A search of single layers for a prescribed minimum direct gap

The question is which of 8 single layers has a minimum direct gap of 1.555 eV, within 0.040 eV. The minimum direct gap is calculated for one candidate at a time with RPBE+D3 in GPAW. From earlier calculations, the mean nearest-neighbour distance of the candidates is as follows.

```
candidate,mean nearest-neighbour distance (Å)
SnSe2,2.75
Bi2Te2Se,3.04
SbAsTe2Se,2.90
InSbTe2Se,2.95
AlBAs2,2.08
AlBN2,1.55
AlBP2,1.98
InTe,2.84
```

Earlier results for single layers show that those with a larger mean nearest-neighbour distance mostly have a smaller minimum direct gap. This guides the choice of the next candidate.

1. The search begins with Bi2Te2Se. Its minimum direct gap is 1.330 eV.
2. The value lies below the target. Choosing a smaller mean nearest-neighbour distance, the next candidate is InTe at 2.84 Å, giving 1.562 eV.

The crystal thus meets the target of 1.555 eV, and no further candidate is examined.